# Finding the pressure at which TaRu2W (Pmmm) reaches a target volume per atom

Find the pressure at which TaRu2W (Pmmm) has a volume per atom of 14.77 Å³, within 0.05 Å³. The runs use PET-OMat-S in UPET. The available settings are limited to 0, 5, 10, 15 and 20 GPa.

A first run at 10 GPa yields 14.99 Å³. The value is too high. We know that pressure lowers the volume per atom, so 20 GPa is the setting to try, and it yields 14.54 Å³. Drawing a straight line through the last two points puts the target near 14.9 GPa. We run the nearest setting, 15 GPa, and get 14.75 Å³. This lies within the tolerance, so the search ends after three runs.